At which pressure does Ga2AsP (P3m1) have a minimum direct gap of 0.882 eV? Tolerance 0.007 eV. Runs use PBEsol in VASP. The available settings are 0, 1.5, 3 and 4.5 GPa. Nothing in between can be run.

First calculation at 0 GPa gives 0.825 eV. The first run used the setting at one end of the range. Its value was too low. Only settings on one side are left, so 3 GPa is next. It gives 0.928 eV. A line through the last two points hits the target near 1.7 GPa. Closest option is 1.5 GPa. Got 0.880 eV. This is within the tolerance of the target. The search ends.

Here are the runs in the order they were done.

| pressure (GPa) | minimum direct gap (eV) |
|---|---|
| 0 | 0.825 |
| 3 | 0.928 |
| 1.5 | 0.880 |